The question addressed here is what strain along [001] under uniaxial stress gives KNaAl2Te4 (I422) a mean nearest-neighbour distance of 2.809 Å, within 0.004 Å. It is answered by a sequence of PBEsol calculations in the unnamed plane-wave code. Calculations are available only at the following settings: -3, -1.5, 0, +1.5 and +3 %.

The initial setting is 0 %, and the corresponding result is 2.841 Å. So far the result is too high. It is known that stretching a crystal usually moves its atoms apart. The search therefore moves to -1.5 %, which yields 2.824 Å. From the last two runs, a linear estimate puts the target at about -2.8 %. Of the settings available, -3 % lies closest, and there the result is 2.806 Å. This value meets the target of 2.809 Å within the tolerance, which concludes the search.